## Finding the biaxial strain in the (110) plane that gives HfNb2N3 (I4/mmm) a target mean nearest-neighbour distance

Which biaxial strain in the (110) plane brings the mean nearest-neighbour distance of HfNb2N3 (I4/mmm) to 2.179 Å, within 0.001 Å? Calculations with PBEsol in the unnamed code can answer this. The available settings are limited to 0, +0.5, +1 and +1.5 %, so the answer has to be taken from among these.

At 0 %, the calculation gives 2.174 Å. At this point the result is too low. It is known that stretching a crystal usually moves its atoms apart, so the search moves to +1 %. This gives 2.184 Å. A straight line through the last two runs reaches the target at about +0.50 %. The nearest available setting is +0.5 %, which gave 2.179 Å. The result is within the tolerance, which ends the search after three runs.